Search among films that contain sulfur for a crystal with a prescribed surface energy

The search concerned 11 films that contain sulfur. A surface energy of 0.6 J/m², with a tolerance of 0.1 J/m², was to be found, and the candidates were calculated one at a time at the SevenNet-l3i5 level with SevenNet 0.13.0.

The table below gives the mean nearest-neighbour distance of each candidate, as obtained in earlier calculations.

```
candidate       crystal structure    film  mean nearest-neighbour distance (Å)
TlBiSeS(100)                 C2/m   7.5 Å                               2.9326
ZnHg2Se2S(010)                 Cm   8.5 Å                               2.4458
Mg2SnS3(010)                 Immm  11.0 Å                               2.5867
CrCuS2(11-20)                 R3m   5.2 Å                               2.2585
CdSO4(100)                 Pmn2_1  13.1 Å                               1.6177
Pd4S(100)                 P-42_1c   5.1 Å                               2.3416
CdHgS2(11-20)                P3m1   4.2 Å                               2.4787
Mg5Te2S3(100)               I-4m2   6.4 Å                               2.5144
PbS(110)                rock salt  10.4 Å                               2.8684
TaInS2O2(100)                Cmmm  10.1 Å                               2.1338
TiS(10-10)              NiAs type  11.3 Å                               2.4182
```

Earlier results for films that contain sulfur show that those with a larger mean nearest-neighbour distance mostly have a lower surface energy. This is used to guide the choice of candidates.

A first calculation for TlBiSeS(100) gave 0.1 J/m².

The value falls short of the target. Accordingly, Pd4S(100), whose mean nearest-neighbour distance is smaller at 2.3416 Å, was calculated next and yielded 0.7 J/m².

This crystal meets the tolerance and is recorded as the result of the search, which required two runs.